**GaIn3P4 (R3m): the biaxial strain in the (0001) plane needed for a wanted minimum direct gap**

The aim is to find the biaxial strain in the (0001) plane at which GaIn3P4 (R3m) has a minimum direct gap of 1.46 eV, to within 0.01 eV. I use LAK in VASP. Structures had been relaxed with PBEsol prior to these runs. Available settings: -2.4, -1.6, -0.8 and 0 %. Calculations at other settings are not possible.

Starting at -2.4 %, I get 1.57 eV.

My first run used the setting at one end of the range, and its result came out too high. That leaves only settings on one side, so I ran -0.8 % next, which gives 1.45 eV.

It matches the target of 1.46 eV within the tolerance. Search complete.